Our task is to find, among 11 crystals of four elements, a crystal whose mean nearest-neighbour distance is 2.0061 Å, within 0.0500 Å. We use rVV10 in the unnamed plane-wave code and calculate one candidate after another.

Here is the mean atomic mass of each candidate, which is already known:

| candidate | structure | mean atomic mass (u) |
|---|---|---|
| BiSbTeSe2 | Cm | 123.3 |
| ZrSn2Se2S4 | C2/m | 68.3 |
| H4CN2O | P2_1/c | 7.5 |
| InAuB2C2 | P-3m1 | 59.6 |
| Ge2BiSbTe5 | R3m | 123.8 |
| Cd3SnTeSe3 | P4mm | 102.6 |
| Ti3WTe3Se5 | P3m1 | 92.1 |
| InB5PN5 | P3m1 | 22.5 |
| W2Mo2Se3S5 | P3m1 | 79.7 |
| Pt2Si3Sn2C3 | P3m1 | 74.8 |
| NbWMo2S8 | P-6m2 | 60.4 |

Here is a helpful pattern from earlier results: among crystals of four elements, the mean atomic mass and the mean nearest-neighbour distance mostly rise together. So we let the mean atomic mass guide our choice.

1. First we calculate Cd3SnTeSe3 and get a mean nearest-neighbour distance of 2.8727 Å.
2. Too high. So we look for a lower mean atomic mass and choose InAuB2C2, at 59.6 u. Its result is 2.0067 Å.

This crystal meets the target of 2.0061 Å, so no more candidates need to be checked. In total the search took two runs.